Our question: among 11 crystals that contain oxygen, which one has a density of 5.5 g/cm³, to within 0.2 g/cm³? Each candidate is calculated separately with WC in Quantum ESPRESSO. For every candidate, the mean atomic mass is already known. The table lists it.

| candidate | mean atomic mass (u) |
|---|---|
| Cs2TaNbO6 (Fm-3m) | 63.57 |
| La2ScAlO6 (R-3) | 44.58 |
| Ca3SiO (Pm-3m) | 32.86 |
| ZrNbPb2O6 (P4/mmm) | 69.45 |
| WO3 (P6/mmm) | 57.96 |
| La2CuO4 (I4/mmm) | 57.91 |
| Rb2O (antifluorite) | 62.31 |
| LaRu2BiO6 (R32) | 64.60 |
| BaSrHfTiO6 (F-43m) | 54.73 |
| BaSrTi2O6 (Fm-3m) | 41.67 |
| La3ScO (Pm-3m) | 95.54 |

When we look at earlier results for crystals that contain oxygen, a higher mean atomic mass tends to go with a higher density. That gives us a sensible way to choose.

Our first calculation is for Ca3SiO, with a result of 2.7 g/cm³. Since the value falls short, we look for a higher mean atomic mass. WO3 has 57.96 u, and its result is 6.4 g/cm³. A linear estimate from the last two results suggests a mean atomic mass of about 51.85 u. Among the crystals still left, BaSrHfTiO6 is nearest, at 54.73 u. Its result is 6.9 g/cm³. The result for BaSrHfTiO6 moved away from the target, against the rule of thumb. So the mean atomic mass is not all that counts, and we go on with the search. To bring the value down toward the target, we try BaSrTi2O6, with a lower mean atomic mass of 41.67 u. The result is 5.6 g/cm³. This lies within the tolerance, so the search ends with this crystal.